The question here is which pressure brings the lattice parameter b of ZnSnO2 (Pm) to 3.269 Å, with a tolerance of 0.010 Å. The runs were done with r2SCAN in GPAW. Only the settings 0, 4, 8 and 16 GPa are available for runs.

Our first run is at 0 GPa. It yields 3.386 Å. Our value is too high. It is known that pressure usually shortens the lattice parameters. Following that, we try 8 GPa and obtain 3.199 Å. From the last two runs, a linear estimate places the target at about 5.0 GPa. At 4 GPa, the nearest available setting, we obtain 3.272 Å. That is close enough to the target of 3.269 Å, and the search stops.